We look for the pressure at which the effective electron mass of Ba2SrSi6N2O12 (P3) equals 0.573 mₑ, allowing a tolerance of 0.005 mₑ. The answer comes from calculations with r2SCAN in GPAW. The runs were limited to 0, 3, 6 and 12 GPa, and any answer has to be chosen from among these settings.

Run one is made at 0 GPa. It gives 0.523 mₑ.
Run one used an extreme setting and fell short of the target. With only one direction left to try, 3 GPa came next and gave 0.550 mₑ.
The last two results, joined by a straight line, reach the target at about 5.6 GPa. Taking the nearest available setting, 6 GPa, gives 0.575 mₑ.
This is within the tolerance, so the search ends here.